The goal is a Debye temperature of 437.4 K, within 9.0 K, among 10 crystals of space group Pmm2. We calculate candidates one by one with PBEsol in GPAW. Earlier calculations give the mean nearest-neighbour distance for every candidate, as the following table shows.

| candidate | mean nearest-neighbour distance (Å) |
|---|---|
| Al2In2Sb3P | 2.573 |
| Al8As7P | 2.439 |
| InCuSeS | 2.371 |
| BaZr2PbO6 | 2.161 |
| ScZrTaV | 2.837 |
| ZnGeCS | 2.066 |
| GaIn3Sb4 | 2.733 |
| Si11Ge | 2.358 |
| TiTaGe2 | 2.706 |
| YAgSO | 2.287 |

Earlier results for crystals of space group Pmm2 suggest a rule of thumb. If the mean nearest-neighbour distance is larger, the Debye temperature is mostly lower, and this steers the search. We begin with ScZrTaV and obtain a Debye temperature of 276.1 K. The value falls short, and Al2In2Sb3P (mean nearest-neighbour distance 2.573 Å, which is smaller) comes next, giving 255.3 K. Al2In2Sb3P moves the result away from the target, which shows the limits of the mean nearest-neighbour distance as a guide. We need a higher result, so we take YAgSO, with a smaller mean nearest-neighbour distance of 2.287 Å. The calculation gives 324.2 K. This is too low, so we move to a crystal with a smaller mean nearest-neighbour distance: ZnGeCS, with 2.066 Å. It gives 470.2 K. A straight line through the last two results puts the target at a mean nearest-neighbour distance of about 2.116 Å. Of the crystals left, BaZr2PbO6 comes nearest, with 2.161 Å. It gives 431.7 K. This crystal matches the target of 437.4 K, and the search ends.